For GaAlP2 (P-4m2), the strain along [100] under uniaxial stress is varied until the volume per atom is within 0.02 Å³ of 20.58 Å³. All runs use PBEsol in VASP 6.6.1. No runs are provided outside the set -1.5, 0, +1.5 and +3 %.

The first run, at 0 %, gives 20.29 Å³. The current value is too low. Since stretching a crystal usually gives it more volume, the next setting is +3 %, which gives 20.58 Å³. The result matches 20.58 Å³ within the tolerance. The search ends after two runs.